Selecting from crystals that contain scandium by effective hole mass

Target effective hole mass 0.37 mₑ, tolerance 0.09 mₑ, among 11 crystals that contain scandium. Calculations one candidate at a time, PBE in Quantum ESPRESSO. The crystal structures were relaxed beforehand with PBEsol. Known band gap per candidate, taken from previous calculations:

```
candidate    structure  band gap (eV)
RbScTiO4          I4mm            2.1
YScAl2O6         I-42m            3.1
ScGaO3            P3m1            2.8
Sc3InN4           R-3m            0.7
Y2ScAlO6            R3            4.8
ScAl2InO6           R3            3.5
Sc2AlInN4           Cm            1.3
Sc3In2N5          R-3m            1.2
YScP2O8          I-4m2            4.4
Sc2AlGaInN5       C2/m            1.0
Ba2ScNbO6         Pmm2            1.3
```

Guide for the search: in crystals that contain scandium, earlier results pair a larger band gap mostly with a larger effective hole mass.

Starting with RbScTiO4, the effective hole mass comes out as 3.84 mₑ.

The result is too high. The next candidate is Sc3InN4, with a smaller band gap of 0.7 eV. It gives 0.40 mₑ.

This crystal meets the target within tolerance, found after two runs. End of search.